Finding a crystal with the wanted effective electron mass among crystals of space group I4/mmm

The question: which of 12 crystals of space group I4/mmm has an effective electron mass of 0.28 mₑ, within 0.02 mₑ? We calculate the effective electron mass with PBE in Quantum ESPRESSO 7.5, one candidate at a time. We start from known values. Earlier calculations give the following band gaps:

```
candidate      band gap (eV)
Zr3Hf2O10               3.40
Sr4ZrHfTi2O12           2.40
Zn2SiO4                 1.51
K4I2O                   1.29
Zr2Pb3O7                2.12
Ba4Zr2Hf2S11O           0.65
Mg4CBr4                 0.90
NaLi2F3                 7.36
Li2PtH4                 1.91
Mg4ZnO5                 2.69
SrLi2Ta2O7              2.23
Ta2O5                   1.74
```

Earlier results give a guide for crystals of space group I4/mmm: when the band gap is larger, the effective electron mass is mostly larger as well. Starting with Mg4CBr4, we get 0.13 mₑ. Below the target, so we choose SrLi2Ta2O7, whose band gap of 2.23 eV is larger, and obtain 0.44 mₑ. By a linear estimate, the target should sit at a band gap near 1.54 eV. So we try Zn2SiO4, whose band gap of 1.51 eV is closest, and obtain 0.29 mₑ. Close enough to 0.28 mₑ. This crystal is the one we were after.